To identify the biaxial strain in the (001) plane giving a volume per atom of 10.530 Å³ (tolerance 0.020 Å³) for Ti5NbO12 (C2/m), we performed PBEsol calculations in Quantum ESPRESSO at several settings. Runs are available at -2.4, -1.6, -0.8 and 0 % and at no other settings.

The initial setting of 0 % results in 10.588 Å³. Given that stretching a crystal usually gives it more volume, and that the value found so far is too high, the search continues at -1.6 %. The result there is 10.370 Å³. The last two values, joined by a straight line, point to about -0.43 %. Since -0.8 % is the closest available setting, it was used next and gives 10.479 Å³. Between the neighbouring settings -0.8 % and 0 % the result passes through the target of 10.530 Å³, but neither setting itself comes within the tolerance. The best available result is therefore that for -0.8 %, 10.479 Å³. On a linear interpolation, the target corresponds to about -0.43 %.